Strain along [001] under uniaxial stress as a handle on the transverse strain of Mg3Al2N4 (C2/c)

In this exercise, the strain along [001] under uniaxial stress is varied until the transverse strain of Mg3Al2N4 (C2/c) lies within 0.080 % of -0.375 %. The transverse strain is calculated with PBE in GPAW 26.7.0. Runs can only be set up at the following settings: -3, -1.5, +1.5 and +3 %.

At -1.5 %, the first run gives 0.407 %.

So far the result is too high, and it is known that a crystal that is stretched in one direction usually shrinks across it. The search therefore continues with +1.5 % and obtains -0.377 %.

The target of -0.375 % is now met within the tolerance, and the search is complete.